**Search among crystals of space group P4/mmm for a given density**

Using HSE06 in VASP, candidates from 11 crystals of space group P4/mmm are calculated one after another until one has a density of 5.971 g/cm³, within 0.200 g/cm³.

The table gives the known mean atomic mass for every candidate.

```json
[
  {"candidate": "Sr2ZrSnO6", "mean atomic mass (u)": 48.1},
  {"candidate": "KNaNb2O6", "mean atomic mass (u)": 34.4},
  {"candidate": "LaYAl2O6", "mean atomic mass (u)": 37.8},
  {"candidate": "SrCaTi2O6", "mean atomic mass (u)": 31.9},
  {"candidate": "Mg4SiGe", "mean atomic mass (u)": 33.0},
  {"candidate": "Ca2HfTiO6", "mean atomic mass (u)": 40.3},
  {"candidate": "Ca2MgPN", "mean atomic mass (u)": 29.9},
  {"candidate": "CeSnO4", "mean atomic mass (u)": 53.8},
  {"candidate": "HgCdSe2", "mean atomic mass (u)": 117.7},
  {"candidate": "SrCa2PN", "mean atomic mass (u)": 42.6},
  {"candidate": "KNaTa2O6", "mean atomic mass (u)": 52.0}
]
```

Guide for crystals of space group P4/mmm, from earlier results: a higher mean atomic mass mostly comes with a higher density.

CeSnO4 is run first and yields 7.420 g/cm³.

The result exceeds the target, so the search moves to a lower mean atomic mass: KNaNb2O6 (34.4 u) yields 4.615 g/cm³.

Joining the last two results by a straight line points to a mean atomic mass of about 43.8 u. Among the rest, SrCa2PN, at 42.6 u, is closest. Its result is 3.134 g/cm³.

SrCa2PN goes the wrong way despite its mean atomic mass. Other factors count too, and the search continues. To bring the value up, KNaTa2O6 follows, whose mean atomic mass of 52.0 u is higher. Result: 6.928 g/cm³.

On a straight line through the last two points, the target lies near a mean atomic mass of 49.6 u. Sr2ZrSnO6 (48.1 u) is nearest and yields 5.794 g/cm³.

This crystal is the one looked for, found after five runs.